### Thickness of a film with (100) faces as a control on the ionisation energy of TiO2 (rutile)

At which thickness of a film with (100) faces does the ionisation energy of TiO2 (rutile) come to 7.620 eV, within 0.009 eV? Calculations with PBE in VASP 6.6.1 are used to answer this. Only the settings 7, 9.3, 11.6 and 13.9 Å were available for the runs.

The first run, at 13.9 Å, gives 7.576 eV. Starting at the edge of the range produced a result that was too low. The search therefore continues on the one remaining side with 9.3 Å, for which the calculation gives 7.678 eV. The runs at 9.3 Å and 13.9 Å lie on either side of the target, so 11.6 Å is chosen next. The result is 7.617 eV. The run at 11.6 Å gives 7.617 eV, which meets the target of 7.620 eV, after three runs in all.